This entry searches 16 crystals that contain aluminium for a band gap of 1.073 eV. A deviation of 0.080 eV is accepted. Each candidate is calculated in turn with PBE in SIESTA. These calculations start from structures relaxed with r2SCAN.

Already known for all candidates is the mean atomic mass. It appears in the table.

```
candidate,structure,mean atomic mass (u)
ScAlBi2O6,P4/mmm,58.59
AlPb2BiO6,Fm-3m,74.64
Sc2Al2InN5,C2/m,32.87
AlGa3In2As6,Cm,76.28
YAlN2,P4/nmm,35.98
Ti2Al3Cu,Cm,40.04
YAl2BiO6,P-3m1,44.78
LaAl2AsO6,R32,36.38
YScAl2N4,P4mm,30.48
Al3Pd4Ge,R3,72.41
ScAlN2,P4/nmm,24.99
LaNbAlPbO6,F-43m,56.20
ScAlSi2O7,C2,21.83
Al3Cu2Rh,Fmm2,51.82
Al2CuAg,P3m1,56.34
HfAl,Cmcm,102.74
```

The choice of candidate follows a rule for crystals that contain aluminium. In earlier results, a higher mean atomic mass mostly came with a smaller band gap.

First, Al3Pd4Ge is calculated. It gives 0.000 eV.

The result falls short. Next comes Al3Cu2Rh, with a lower mean atomic mass of 51.82 u. The calculation gives 0.000 eV.

A result that is too low calls for a lower mean atomic mass. The candidate Sc2Al2InN5 has 32.87 u. It yields 1.410 eV.

If the last two results are joined by a straight line, the target corresponds to a mean atomic mass of roughly 37.40 u. Among those not yet calculated, LaAl2AsO6 (36.38 u) is nearest, and the result is 1.070 eV.

This crystal is the one that was looked for.